For MgZn3S4 (Pmn2_1), the thickness of a film with (100) faces giving a mean nearest-neighbour distance of 2.257 Å, with a tolerance of 0.002 Å, was searched for. The calculations were carried out at the PBEsol level using VASP. Runs are available at 3.8, 5.7, 7.7 and 9.6 Å only.

Initially, 9.6 Å was used, and 2.296 Å was obtained.

A value above the target was obtained in the first run, which used a setting at one end of the range. The search is therefore continued on the one remaining side, with 7.7 Å. The result is 2.283 Å.

The direction of the last step was correct, but a larger change was required. At 3.8 Å, 2.256 Å was obtained.

The target of 2.257 Å is thus met within the tolerance, and the search is ended after three runs.